Calculations with PBEsol, performed in VASP, are used to determine the biaxial strain in the (0001) plane at which CaTi2PbO6 (R3m) attains a mean nearest-neighbour distance of 1.9793 Å, to within 0.0005 Å. The set of settings at which calculations were possible is limited to -3, -2, -1 and 0 %.

The starting point is 0 %, for which the calculation returns 1.9893 Å. Given that the present result is too high, and given that stretching a crystal usually moves its atoms apart, the appropriate next setting is -2 %. It gives 1.9831 Å. Drawing a straight line through the two most recent results suggests about -3.2 %. The run is therefore made at -3 %, the nearest available setting, and yields 1.9793 Å. The result is therefore within the tolerance, and the search concludes.

The following table gathers the runs described in this section, listed in the order in which they were performed.

```
strain (%)  mean nearest-neighbour distance (Å)
0                                        1.9893
-2                                       1.9831
-3                                       1.9793
```